**Matching a target band gap among crystals that contain silicon**

Which of 10 crystals that contain silicon has a band gap of 4.81 eV, within 0.20 eV? The band gap is calculated with HSE06 in VASP, one candidate at a time. Structural relaxation was done first, with r2SCAN, and the calculations here were run on the resulting structures. Each candidate's mean atomic mass is known beforehand:

| candidate | structure | mean atomic mass (u) |
|---|---|---|
| Si3GeO8 | Pmmm | 24 |
| SiGeO4 | Pmmm | 27 |
| Hf3Si2 | P4/mbm | 118 |
| NiIrSi2 | Pmm2 | 77 |
| Si7C | I-42m | 26 |
| Si5GeN8 | Pm | 23 |
| Cu2HgSiO4 | Pmn2_1 | 52 |
| NiPdSi2 | Pmm2 | 55 |
| ZrSi3O8 | C2/m | 25 |
| Si7C | C2/m | 26 |

For crystals that contain silicon, earlier results suggest that mean atomic mass and band gap move in opposite directions: a higher mean atomic mass usually means a smaller band gap. This is how the candidates are chosen.

The search begins with Si7C (C2/m), whose band gap is 0.00 eV.

The value falls short, so the next choice is Si5GeN8, with a lower mean atomic mass of 23 u. It comes out at 5.66 eV.

Too high, so a higher mean atomic mass is wanted next. ZrSi3O8, with 25 u, gives 4.86 eV.

This crystal is the one that was looked for, so the search stops here.